**Finding the biaxial strain in the (100) plane that gives PbZrO3 (P4mm) a target volume per atom**

At which biaxial strain in the (100) plane does the volume per atom of PbZrO3 (P4mm) reach 14.995 Å³, within 0.050 Å³? We answer this with PBEsol calculations in Quantum ESPRESSO. Only 0, +1.2, +2.4 and +3.6 % can be chosen as settings for a run.

At 0 %, the starting point, the result is 14.411 Å³. So far the result is too low. We know that stretching a crystal usually gives it more volume, and this tells us which side to move to. The next setting is +2.4 %, and it gives 14.868 Å³. Drawing a straight line through the last two points, we expect the target at about +3.1 %. At +3.6 %, the nearest setting we can use, the result is 15.099 Å³. No available setting meets the target. The neighbouring settings +2.4 % and +3.6 % bracket 14.995 Å³, yet neither result is within the tolerance. We keep +3.6 % as the closest, with 15.099 Å³, and note that a straight line between the two results crosses 14.995 Å³ at about +3.1 %.